Matching a required band gap within a set of crystals of space group Pmmm

Among 11 crystals of space group Pmmm, I look for a band gap of 1.361 eV within 0.100 eV. Each candidate is calculated in turn with HSE06@PBE in GPAW. For the crystal structures, I relied on a prior relaxation performed with PBEsol. Below, the candidates are listed with their mean atomic mass, which is already known.

```
candidate      mean atomic mass (u)
KNaTaNbO6                     43.19
Rb2SnPbIBr5                  102.33
Ba3Sr2CdO6                    66.30
Mg2ZnO3                       27.00
HfSi2SnO8                     40.11
Y3InN4                        54.70
CsCdI2Br                     115.80
HfSiGe2O8                     39.99
ZrGe3O8                       36.43
Pb8Te7S                      161.43
Cs2SnPbBr3Cl3                 93.78
```

Since earlier results for crystals of space group Pmmm mostly pair a higher mean atomic mass with a smaller band gap, I use the mean atomic mass to pick which candidate to try.

1. For the first candidate, Y3InN4, the calculation gives 1.994 eV.
2. The result exceeds the target. I therefore choose Ba3Sr2CdO6, whose mean atomic mass is higher at 66.30 u, and obtain 2.249 eV.
3. Ba3Sr2CdO6 does not follow the rule of thumb, indicating that factors other than the mean atomic mass also count. Since the value is too high, the next candidate should have a higher mean atomic mass. I take Cs2SnPbBr3Cl3 (93.78 u), which yields 1.347 eV.

This crystal is the one sought, as its value is close enough to 1.361 eV to meet the tolerance.